Problem: which of 15 crystals that contain phosphorus has a minimum direct gap of 1.335 eV, within 0.100 eV? The minimum direct gap is calculated with HSE06 in VASP 6.6.1, one candidate at a time. The crystal structures were relaxed beforehand with another method, rev-vdW-DF2.

Known in advance is the mean atomic mass of every candidate:

```
candidate  structure  mean atomic mass (u)
MnPSe3          C2/m                 64.56
B3P2N           Cmcm                 18.06
CdPSe3           R-3                 76.06
InPb2PO6        Pmm2                 65.62
Al3B5P8         Pmm2                 23.92
Al2PCl          P3m1                 30.10
BaSnPCl          R3m                 80.62
BP             P-6m2                 20.89
VPb3PO8          R3m                 63.96
SiPbP2           R3m                 74.31
Al3B3PN5        P3m1                 17.87
Al2TlPC         P4mm                 60.27
AlB5P2N4        P3m1                 16.58
MnPSe3           R-3                 64.56
TaPb3PO8         R3m                 73.96
```

For crystals that contain phosphorus, earlier results suggest that a higher mean atomic mass mostly comes with a larger minimum direct gap. The candidates are picked with this in mind.

Starting with BaSnPCl, the result is 1.599 eV.

Too high. Next is SiPbP2, chosen for its lower mean atomic mass of 74.31 u, and it gives 1.565 eV.

The straight line through the last two points meets the target at a mean atomic mass near 31.62 u. The candidate closest to this is Al2PCl (30.10 u): 1.523 eV.

To bring the value down, Al3B5P8 is taken next, since its mean atomic mass is lower (23.92 u). The result is 1.606 eV.

The result for Al3B5P8 moved away from the target, against the rule of thumb, so mean atomic mass is not all that counts. The search continues. Since the value is too high, the search moves to a lower mean atomic mass. The choice is Al3B3PN5 (17.87 u), which gives 0.643 eV.

From the last two results, a linear estimate points to a mean atomic mass of about 22.22 u. Of the remaining crystals, BP, at 20.89 u, is nearest. It gives 1.245 eV.

That matches the target of 1.335 eV, and the search stops after six runs.